**Screening crystals that contain yttrium by maximum zone-centre phonon frequency without LO shift**

One candidate at a time, calculations with PET-MAD-S 1.6 in UPET 0.3.1 determine the maximum zone-centre phonon frequency without LO shift until one of 11 crystals that contain yttrium gives 618.1 cm⁻¹ within 30.0 cm⁻¹. The following table gives the mean nearest-neighbour distance of each candidate from earlier calculations.

| candidate | mean nearest-neighbour distance (Å) |
|---|---|
| Y3ScGa4In4N12 (P3m1) | 2.226 |
| YAl2GaN4 (Cmmm) | 2.120 |
| Y2Al5N7 (R-3m) | 2.125 |
| YH2Cl (P6/mmm) | 2.325 |
| YBi2 (Cmce) | 3.185 |
| Sr2YTaF12 (C222) | 2.114 |
| LaYSb2 (P4/mmm) | 3.194 |
| YIn (CsCl type) | 3.252 |
| YNbCu2Si4 (P4mm) | 2.522 |
| YAl2GaN4 (P3m1) | 1.943 |
| Y3ZnN (Pm-3m) | 2.581 |

Earlier results for crystals that contain yttrium show that those with a larger mean nearest-neighbour distance mostly have a lower maximum zone-centre phonon frequency without LO shift. This guides the choice of candidates.

The search starts with YAl2GaN4 (P3m1), whose maximum zone-centre phonon frequency without LO shift comes out at 818.7 cm⁻¹. Since the value lies above the target, the search picks Y3ScGa4In4N12, whose mean nearest-neighbour distance of 2.226 Å is larger. It gives 632.0 cm⁻¹. The result for Y3ScGa4In4N12, 632.0 cm⁻¹, matches the target of 618.1 cm⁻¹, and the search stops after two runs.